# The density of crystals that contain cobalt and the selection of a candidate

The search covered 14 crystals that contain cobalt, and the aim was a density of 11.4 g/cm³, within 0.2 g/cm³. The density was obtained for each candidate in turn with vdW-DF-cx in VASP 6.6.1.

The table below lists the mean atomic mass of the candidates, which was known before the search began.

| candidate | mean atomic mass (u) |
|---|---|
| Co3Ni3PtW (P-4m2) | 91.5 |
| AlCo (CsCl type) | 43.0 |
| Fe2Co3Ni3 (P-4m2) | 58.1 |
| CrCo2Si (Heusler) | 49.5 |
| Nb2CoNi2Si4 (P3m1) | 52.7 |
| CoO (rock salt) | 37.5 |
| MnFe2Co2Ni7 (P-4m2) | 57.9 |
| Co2WSi (Heusler) | 82.4 |
| MnCo3Ni3Pt (P-4m2) | 75.4 |
| FeCo (Cmmm) | 57.4 |
| TiCo (CsCl type) | 53.4 |
| MnFeCoNi (Pmmm) | 57.1 |
| MnCoIrSi (F-43m) | 83.5 |
| Mn2Fe4CoNi (Pmmm) | 56.4 |

The selection was guided by earlier results for crystals that contain cobalt, in which the density was mostly higher where the mean atomic mass was higher.

For AlCo, the first candidate, the density was 6.3 g/cm³. This was too low, so a crystal with a higher mean atomic mass was taken next: Co2WSi, whose mean atomic mass was 82.4 u. It gave 11.5 g/cm³. This result met the target of 11.4 g/cm³ within the tolerance, so the crystal sought had been identified after two runs.